**Finding the biaxial strain in the (0001) plane that gives Zn7Te5Se2 (R3m) a chosen volume per atom**

For Zn7Te5Se2 (R3m), the task is to find the biaxial strain in the (0001) plane at which the volume per atom equals 27.6 Å³ to within 0.1 Å³. The runs below are PET-OMat-S calculations done in UPET 0.3.1. You may choose only among -2.4, -1.6, -0.8 and 0 %, since no other settings can be run.

As a starting point, we take 0 %. The result is 27.9 Å³.
At this point the value is too high. It is known that stretching a crystal usually gives it more volume, so the search moves to −0.8 %. The result there is 27.5 Å³.
That is close enough to 27.6 Å³, and no further runs are needed.